Screening films with (11-20) faces for a target ionisation energy

The task is to find, among 9 films with (11-20) faces, one with an ionisation energy of 3.769 eV, within 0.080 eV. Candidates are calculated one after another with r2SCAN+SOC in the unnamed code. All calculations start from structures previously relaxed with r2SCAN. The table below gives the band gap for each candidate, taken from earlier calculations.

| candidate | crystal structure | film | band gap (eV) |
|---|---|---|---|
| InCdSbS(11-20) | R3m | 11.0 Å | 1.118 |
| HgGeS(11-20) | P3m1 | 10.7 Å | 1.167 |
| Sr2Au2AsP(11-20) | P-6m2 | 8.8 Å | 0.684 |
| InP(11-20) | wurtzite | 10.4 Å | 1.650 |
| CuGeAsSe(11-20) | R3m | 3.9 Å | 1.106 |
| CuSiAsS(11-20) | R3m | 3.8 Å | 1.453 |
| SrCuAs(11-20) | P6_3/mmc | 4.2 Å | 1.082 |
| BaHfAs2(11-20) | R-3m | 8.0 Å | 0.541 |
| Ge3Sn(11-20) | P3m1 | 8.3 Å, H-capped | 1.327 |

Earlier results for films with (11-20) faces show that those with a larger band gap mostly have a higher ionisation energy, and we use this to guide the choice.

The search begins with CuSiAsS(11-20), for which the ionisation energy is 5.486 eV.

Since the result is above the target, the next candidate should have a smaller band gap. We choose Sr2Au2AsP(11-20) (0.684 eV), which gives 3.772 eV.

That is within the tolerance, so the search ends with this crystal.